## Determination of the thickness of a film with (100) faces required for a target minimum direct gap in Y2ScInN4 (I-4m2)

The minimum direct gap of Y2ScInN4 (I-4m2) was calculated with GPAW at the PBE level for several values of the thickness of a film with (100) faces, until a value of 1.013 eV was reached within 0.007 eV. Only the settings 4.8, 7.2, 9.6 and 12 Å could be sampled in the calculations.

The search was started at 12 Å, where 1.158 eV was found.
The first run sat at the edge of the available settings and exceeded the target. The search therefore moved inward to 9.6 Å, where the result was 1.111 eV.
The result moved toward the target without reaching it. A run at 7.2 Å, further in the same direction, gave 1.074 eV.
The last step went in the right direction but not far enough, so 4.8 Å was tried next. It gave 1.016 eV.
With this value, the target is reproduced within the tolerance, and the search was terminated.